## Finding a crystal with a set volume per atom among crystals of space group Cmmm that contain silicon

Which of 11 crystals of space group Cmmm that contain silicon has a volume per atom of 15.278 Å³, to within 0.300 Å³? We calculate the volume per atom with PBEsol in SIESTA 5.4.2, one candidate at a time. We start from the mean atomic mass of the candidates, known in advance and given in the following table.

| candidate | mean atomic mass (u) |
|---|---|
| NbSi | 60.50 |
| CoPd3Si8 | 50.24 |
| Si3GeO8 | 23.74 |
| HfSi3O8 | 32.56 |
| SiGeO4 | 27.45 |
| Si3CO8 | 18.69 |
| WMoSi4 | 65.36 |
| HfTiSi2 | 70.63 |
| Zn2CdCo6Si3 | 56.75 |
| YNiSi3 | 46.37 |
| WSiO4 | 45.99 |

Among crystals of space group Cmmm that contain silicon, a higher mean atomic mass has mostly gone together with a larger volume per atom in earlier results, and this guides our choice. Our first candidate, Si3CO8, has a volume per atom of 7.516 Å³. The value lies below the target. Moving to a higher mean atomic mass, we calculate NbSi, whose mean atomic mass is 60.50 u, and get 15.486 Å³. This is the crystal we were looking for, and the search ends here after two runs.